# Search among crystals of four elements for a crystal with a given formation energy

To find a formation energy of -1.33 eV/atom within 0.08 eV/atom among 9 crystals of four elements, candidates are calculated one at a time with PBEsol in CP2K. Earlier calculations give the following values of volume per atom for the candidates.

```json
[
  {"candidate": "CdGeSbN", "structure": "P3m1", "volume per atom (Å³)": 22.34},
  {"candidate": "Li2MoGeSe6", "structure": "R-3", "volume per atom (Å³)": 20.08},
  {"candidate": "AlGa2InP4", "structure": "Amm2", "volume per atom (Å³)": 21.73},
  {"candidate": "Si2Sb3AsO14", "structure": "P3", "volume per atom (Å³)": 14.56},
  {"candidate": "NbGaSn2O6", "structure": "P4/mmm", "volume per atom (Å³)": 12.62},
  {"candidate": "Ba2H3NO6", "structure": "P-62m", "volume per atom (Å³)": 13.37},
  {"candidate": "KAsCO", "structure": "R3m", "volume per atom (Å³)": 27.96},
  {"candidate": "Ge2SnPb5C2", "structure": "R3m", "volume per atom (Å³)": 25.89},
  {"candidate": "PdPt3Si2Ge2", "structure": "Pm", "volume per atom (Å³)": 15.73}
]
```

Earlier results for crystals of four elements show that those with a larger volume per atom mostly have a higher formation energy, which guides the choice.

PdPt3Si2Ge2 comes first and gives -0.59 eV/atom. The value exceeds the target, so NbGaSn2O6, with a smaller volume per atom of 12.62 Å³, comes next and gives -1.84 eV/atom. A linear estimate from the last two results places the target at a volume per atom of about 13.89 Å³. The closest remaining candidate is Ba2H3NO6, at 13.37 Å³, which gives -1.62 eV/atom. Since the result is too low, we turn to a larger volume per atom and take Si2Sb3AsO14 (14.56 Å³). It gives -1.34 eV/atom. This is within tolerance: Si2Sb3AsO14 gives -1.34 eV/atom, found in four runs.